### Screening of crystals of space group P4/nmm for a given effective hole mass

Calculations with LDA in GPAW are used to find which of 9 crystals of space group P4/nmm has an effective hole mass of 0.595 mₑ to within 0.040 mₑ, treating one candidate at a time.

The table below lists the band gap of each candidate, as obtained in earlier calculations.

```
candidate,band gap (eV)
SrAgTeF,1.3
BaClF,5.1
PbO,1.0
BiClO,2.5
BiBrO,2.0
LiBeAs,0.9
BaCuSF,1.4
BaCuSeF,1.3
BaCuTeF,0.8
```

Among crystals of space group P4/nmm, earlier results indicate that a larger band gap mostly goes with a larger effective hole mass. The search uses this as a guide.

The search starts with BaCuSF, for which the calculation gives 0.828 mₑ. To bring the result down, a candidate with a smaller band gap is needed. The next calculation is for LiBeAs, with a band gap of 0.9 eV, and gives 0.284 mₑ. This is below the target, so a crystal with a larger band gap is taken next. The choice is BaCuSeF, whose band gap is 1.3 eV, and it gives 0.614 mₑ. The crystal thus meets the target of 0.595 mₑ, and the search concludes.